Target: a density of 6.030 g/cm³ within 0.009 g/cm³ for ZnTe (zinc blende). Variable: pressure. Calculations: bond-order, LAMMPS 22 Jul 2025. Restriction: the setting is limited to 0, 0.5, 1, 1.5 and 2 GPa.

The first run is at 0 GPa and gives 5.849 g/cm³. The value so far is too low. Since pressure raises the density, the next setting is 0.5 GPa, on the side this indicates. It gives 5.899 g/cm³. A straight line through the last two runs reaches the target at about 1.81 GPa. The nearest available setting is 2 GPa, which gives 6.034 g/cm³. The result lies within the tolerance around the target 6.030 g/cm³. The search stops after three runs.

The following table gives every run above, in chronological order.

```
pressure (GPa),density (g/cm³)
0,5.849
0.5,5.899
2,6.034
```